Using PBEsol in the unnamed code, I looked for the biaxial strain in the (001) plane at which the mean nearest-neighbour distance of PaIr3 (Cu3Au type) equals 2.8592 Å to within 0.0010 Å. Only the following settings could be computed: -2.4, -1.2, 0, +1.2 and +2.4 %.

At 0 %, the result is 2.8549 Å. So far the value was too low. It is well established that stretching a crystal usually moves its atoms apart, so the next setting to try was +1.2 %, and it gave 2.8571 Å.

By a straight line through the last two points, the target should lie around +2.3 %. At +2.4 %, the nearest setting, the result is 2.8596 Å. This falls within the tolerance, and I stopped there.

Laid out in one place, and in the order in which they were made, the runs look like this.

```
strain (%)  mean nearest-neighbour distance (Å)
0                                        2.8549
1.2                                      2.8571
2.4                                      2.8596
```